Search for a target volume per atom among crystals of space group Cmm2 that contain oxygen

Calculations with PBEsol in VASP were used to find which of 12 crystals of space group Cmm2 that contain oxygen has a volume per atom of 11.2 Å³, within 0.1 Å³. We calculated one candidate at a time. The candidates and their known mean atomic mass are listed below.

| candidate | mean atomic mass (u) |
|---|---|
| HfTi2NbO8 | 41 |
| TaVW2O8 | 61 |
| Zr2HfTiO8 | 45 |
| HfTiNb2O8 | 45 |
| ZrSi2GeO8 | 29 |
| SiGe2SnO8 | 35 |
| Ti2VWO8 | 38 |
| HfTiV2O8 | 38 |
| HfWGe2O8 | 53 |
| Hf2VRuO8 | 53 |
| TaVIr2O8 | 62 |
| HfTiTa2O8 | 60 |

In earlier results for crystals of space group Cmm2 that contain oxygen, crystals whose mean atomic mass is higher mostly have a larger volume per atom. We rely on this trend when selecting candidates.

For the first candidate, Zr2HfTiO8, the volume per atom came out as 12.0 Å³. The last result exceeded the target. We therefore moved to a lower mean atomic mass and calculated Ti2VWO8 (38 u), obtaining 10.5 Å³. A linear estimate from the last two results places the target near a mean atomic mass of 41 u. The closest remaining candidate is HfTi2NbO8 (41 u), which gave 11.2 Å³. It is therefore the crystal that was looked for. The search required three runs.